I ask which of 9 crystals that contain germanium has a minimum direct gap of 1.07 eV, within 0.05 eV, and calculate the minimum direct gap one candidate at a time with TASK in GPAW. All structures were relaxed with rev-vdW-DF2 prior to the calculations reported here.

The mean atomic mass is already known for every candidate and is listed below.

\begin{tabular}{lr}
\hline
candidate & mean atomic mass (u) \\
\hline
ScGe2SbSe5 (P3m1) & 78.54 \\
Ge2SeS (P2\_1/m) & 64.07 \\
ScGe2SbTe5 (P3m1) & 105.55 \\
GeSnO2 (Cmc2\_1) & 55.83 \\
GaGe2BiS5 (P3m1) & 64.92 \\
Ge2As2Te5 (P-3m1) & 103.68 \\
Ge2SbS2I3 (Cmcm) & 88.98 \\
Ge2Sn2TeSeS2 (Pm) & 81.67 \\
ScGe2SbS5 (P3m1) & 52.48 \\
\hline
\end{tabular}

Since earlier results for crystals that contain germanium mostly pair a higher mean atomic mass with a smaller minimum direct gap, I use the mean atomic mass to pick which candidate to try. A first calculation for ScGe2SbSe5 yields 0.96 eV. Since the value is too low, the next candidate should have a lower mean atomic mass. I take GaGe2BiS5 (64.92 u), which yields 1.08 eV. This crystal matches the target of 1.07 eV within the tolerance, so it is the one I was looking for. The search took two runs.